Search for a specified minimum direct gap among crystals of three elements

The task is to identify which of 10 crystals of three elements has a minimum direct gap of 2.406 eV, within 0.030 eV. The minimum direct gap is calculated for one candidate at a time with PBE in PySCF. The geometries were taken from an earlier relaxation with LDA.

Known values of the mean atomic mass for the candidates are as follows.

```
candidate         structure  mean atomic mass (u)
AlB2N3               P6_3mc                 15.10
Zn4SeS3                P3m1                 54.58
BaTiO3                  R3m                 46.64
HfGeO4                 Cmmm                 52.52
BaTiO3                 P4mm                 46.64
BaTiO3                 Amm2                 46.64
HfSiO4                 Cmmm                 45.10
CaTiO3     cubic perovskite                 27.19
GaAlSb2                P3m1                 85.06
AlGa2P3                P3m1                 43.23
```

Among crystals of three elements, a higher mean atomic mass has in earlier results mostly gone with a smaller minimum direct gap. The choice of candidates is guided accordingly. Starting with GaAlSb2, the calculation yields a minimum direct gap of 0.291 eV. With the result too low, a candidate with a lower mean atomic mass is selected, namely HfGeO4 at 52.52 u. It yields 1.700 eV. The linear estimate based on the last two results corresponds to a mean atomic mass of approximately 36.22 u. The next candidate is therefore AlGa2P3, with 43.23 u, which gives 2.062 eV. A straight line through the last two results puts the target at a mean atomic mass of about 34.40 u. Of the remaining candidates, CaTiO3 comes nearest (27.19 u), and it gives 2.395 eV. This crystal matches the target of 2.406 eV within the tolerance. The search ends after four runs.